The aim was to find the biaxial strain in the (001) plane at which the minimum direct gap of ScPO4 (I4_1/amd) reached 5.350 eV, within 0.010 eV. This was determined by calculations with rSCAN in GPAW 26.7.0. The geometries used here came from an earlier relaxation with PBEsol. Only the settings -1, -0.5, 0, +0.5 and +1 % were open to calculation.

Starting at 0 %, the calculation returned 5.455 eV. With the result too high and no direction yet known, the next run was placed at +1 %. It gave 5.352 eV. At +1 % the value of 5.352 eV met the target, and the search ended after two runs.